**Picking one of the crystals of space group P4/mmm that contain iridium by its Grüneisen parameter**

Question: which of 12 crystals of space group P4/mmm that contain iridium reaches a Grüneisen parameter of 2.28, within 0.03? Candidates are taken one by one and calculated with PBEsol in Quantum ESPRESSO. From previous calculations, the bulk moduli of the candidates are:

```
candidate  bulk modulus (GPa)
ScAlIr2                 211.4
IrRu                    369.9
CuIr                    263.9
NiIrSi4                 181.3
NbIr                    283.0
Al2CuIr                 181.9
Al2Ir                   154.4
AlCuIr2                 258.6
Al3Cu2Ir                161.8
Al2RhIr                 229.4
PtIr                    337.8
TiZnIr2                 250.0
```

For crystals of space group P4/mmm that contain iridium, earlier results suggest that bulk modulus and Grüneisen parameter rise together: a higher bulk modulus usually means a larger Grüneisen parameter. This is how the candidates are chosen.

1. Candidate 1 is Al2RhIr. The calculation gives 2.01.
2. Too low, so a higher bulk modulus is wanted next. NbIr, with 283.0 GPa, gives 2.29.

This crystal is the one that was looked for, so the search stops here.